Setting the lattice parameter b of NbSbO4 (Cmmm) by pressure

Target: a lattice parameter b of 7.0222 Å ± 0.0100 Å for NbSbO4 (Cmmm). Setting varied: pressure. Method: PBE in SIESTA 5.4.2. Runs are available only at 0, 4, 8 and 12 GPa.

A first calculation at 0 GPa yields 7.2879 Å. The current value is too high, and pressure usually shortens the lattice parameters. This points to 4 GPa as the next setting. It gives 7.1852 Å. A straight line through the last two runs reaches the target at about 10.3 GPa. The nearest available setting, 12 GPa, gives 7.0277 Å. The run at 12 GPa gives 7.0277 Å, which meets the target. In total, three runs were needed.